My aim in this section is to find the pressure at which Co4B3 (C2/c) attains a change in volume per atom of −3.290 %, to within 0.100 %. The calculations were done with CHGNet 0.3.0, using the chgnet package. Calculations are available only at the following settings: 2.5, 5, 7.5 and 10 GPa.

I started the search at 2.5 GPa, where the value comes out as −0.987 %. I began at one end of the range of settings, and the result there was too high. All remaining candidates lie on the opposite side, so the second run uses 5 GPa. It gives −2.167 %. A straight line through the last two runs reaches the target at about 7.4 GPa. The nearest available setting is 7.5 GPa, and there I obtain −3.246 %. That is close enough to −3.290 %, and the search is complete.